Crystals that contain nitrogen screened for a target minimum direct gap

Which of 11 crystals that contain nitrogen has a minimum direct gap of 2.5 eV, within 0.1 eV? The minimum direct gap is calculated for one candidate at a time, with RPBE in GPAW. The calculations use structures that had previously been relaxed with PBE. The mean atomic mass is already known for each candidate and is listed below.

| candidate | structure | mean atomic mass (u) |
|---|---|---|
| YScInN3 | P-3m1 | 48.45 |
| AlGaB2N4 | P3m1 | 21.79 |
| AlB5N6 | P31m | 13.76 |
| Al3Ga2In3N8 | P3m1 | 42.31 |
| AlGaInN3 | P3m1 | 42.26 |
| Y3Sc2InN6 | P3m1 | 46.29 |
| Ga3In4BN8 | Pm | 49.46 |
| Y3Al3Ga2N8 | P3m1 | 37.45 |
| Hf3Si3N8 | R3 | 52.27 |
| NbNO | I4_1md | 40.97 |
| Zr3Si3N8 | R3 | 33.57 |

Among crystals that contain nitrogen, a higher mean atomic mass has mostly been found together with a smaller minimum direct gap in earlier results. The search makes use of this.

The first candidate is Y3Sc2InN6, and its minimum direct gap comes out as 1.1 eV.

This is too low, so a crystal with a lower mean atomic mass is chosen next: Zr3Si3N8, with a mean atomic mass of 33.57 u. It gives 2.5 eV.

Since this is within the tolerance, this crystal is the one that was looked for.